The task is to find the biaxial strain in its plane at which GeSnSe2 (single layer) has a minimum direct gap of 1.827 eV, to within 0.007 eV. The calculations use HSEsol in VASP. The crystal structures were relaxed beforehand with a different method, rev-vdW-DF2. Our choice is restricted to 0, +1.2, +2.4 and +3.6 %, because these are the only settings at which a run can be done.

The starting run at 0 % comes out at 1.686 eV.

The first run used a setting at one end of the range, and its value came out too low. That leaves only settings on one side, so the next run uses +2.4 %, which gives 1.788 eV.

Fitting a straight line through the last two results gives about +3.3 %. The next run is at +3.6 %, as close as we can get, and it gives 1.826 eV.

This matches the target of 1.827 eV within the tolerance, so the search stops after three runs.